# Adjusting the biaxial strain in the (001) plane to reach a required volume per atom of AuBr (I4_1/amd)

The question is at which biaxial strain in the (001) plane the volume per atom of AuBr (I4_1/amd) reaches 30.09 Å³, within 0.08 Å³. This is answered by calculations with optB88-vdW in CP2K 2026.2. Runs can only be performed at the following settings: -1.5, 0, +1.5 and +3 %.

The initial run was done at 0 % and yields 29.02 Å³.

The value so far is too low. Since stretching a crystal usually gives it more volume, the next run uses +1.5 %, which gives 29.56 Å³.

A linear estimate from the last two runs puts the target at about +3.0 %. The closest setting available, +3 %, was used and gives 30.13 Å³.

That lies within the tolerance, and no further runs were needed.